Out of 12 crystals of two elements, one with a band gap of 5.759 eV is sought, within 0.200 eV. Each candidate is calculated in turn with PW91 in Elk. The structures come from an earlier relaxation with r2SCAN. The mean atomic mass of every candidate is known beforehand:

| candidate | structure | mean atomic mass (u) |
|---|---|---|
| AgCl | Cmcm | 71.7 |
| YF3 | Fm-3m | 36.5 |
| LiI | rock salt | 66.9 |
| BiF3 | Fm-3m | 66.5 |
| AgCl | zinc blende | 71.7 |
| SnPb | CsCl type | 163.0 |
| CuAu | P4/mmm | 130.3 |
| Ca2Pb | antifluorite | 95.8 |
| Al2Pb | antifluorite | 87.1 |
| K2Te | antifluorite | 68.6 |
| CdAg | CsCl type | 110.1 |
| ScAg | CsCl type | 76.4 |

Among crystals of two elements, a higher mean atomic mass mostly goes with a smaller band gap, according to earlier results. The search uses this as a guide.

For a start, LiI is taken. Its band gap is 4.292 eV.

Since the value is too low, YF3 is chosen next for its lower mean atomic mass, 36.5 u. It gives 5.860 eV.

That matches the target of 5.759 eV, so this is the crystal sought. The search stops here.